# Finding the right pressure for a chosen volume per atom in Sn (diamond)

At which pressure does the volume per atom of Sn (diamond) reach 33.89 Å³, within 0.07 Å³? Calculations with r2SCAN+rVV10 in VASP can answer this. Runs were possible at a fixed set of settings only. These were 0, 0.5, 1, 1.5 and 2 GPa.

The first run is at 0 GPa. It gives 34.90 Å³. The current value is too high. Here the physics helps, since pressure lowers the volume per atom. The next setting is therefore 1 GPa. It gives 34.18 Å³.

A linear estimate puts the target at roughly 1.40 GPa. We try 1.5 GPa, the nearest setting, and get 33.85 Å³. The value is within the tolerance. No further runs are needed.